Which of the crystals of space group P4/mmm has the formation energy we are after

The question was which of 13 crystals of space group P4/mmm has a formation energy of −2.823 eV/atom, within 0.100 eV/atom. I calculated the formation energy one candidate at a time with PBEsol in VASP 6.6.1.

I have listed the mean nearest-neighbour distance for every candidate below, as known from earlier calculations.

| candidate | mean nearest-neighbour distance (Å) |
|---|---|
| Sr2TaRuO6 | 2.1126 |
| Pt2SeO | 2.4273 |
| Fe9Co5Ni2 | 2.4232 |
| Ca2TiMnO6 | 2.0277 |
| MgPt2W | 2.7565 |
| La2ScInO6 | 2.1909 |
| Hf5CrN6 | 2.1668 |
| CaZrSeO2 | 2.3483 |
| Mg2AgAu | 2.8283 |
| Ga2FePt | 2.5254 |
| ZnAlW2 | 2.6678 |
| NiPt6Ge | 2.7164 |
| SrCaSn2O6 | 2.1877 |

To choose, I relied on what earlier results show for crystals of space group P4/mmm: where the mean nearest-neighbour distance is larger, the formation energy is mostly higher too.

First up was Mg2AgAu, with a result of −0.436 eV/atom. That is too high, so the next candidate needed a smaller mean nearest-neighbour distance: CaZrSeO2, with 2.3483 Å. It gave −2.554 eV/atom. Too high, so I picked La2ScInO6, whose mean nearest-neighbour distance of 2.1909 Å is smaller. Its result was −2.870 eV/atom. That matches the target of −2.823 eV/atom, so the search among the crystals ended here after three runs.